## Finding the pressure that gives CsCl (CsCl type) a wanted elastic constant C44

Here we search for the pressure that gives CsCl (CsCl type) an elastic constant C44 of 19.60 GPa, within 1.00 GPa, using PET-OMAD-S in UPET 0.3.1. Keep in mind that runs can be done at 0, 1.5, 3, 4.5 and 6 GPa and nowhere in between.

A first run at 0 GPa gives 8.65 GPa.

The first result, taken at an end of the range, was too low. That leaves settings on one side only, so we go on with 3 GPa, which yields 19.01 GPa.

That is close enough to 19.60 GPa, so we stop.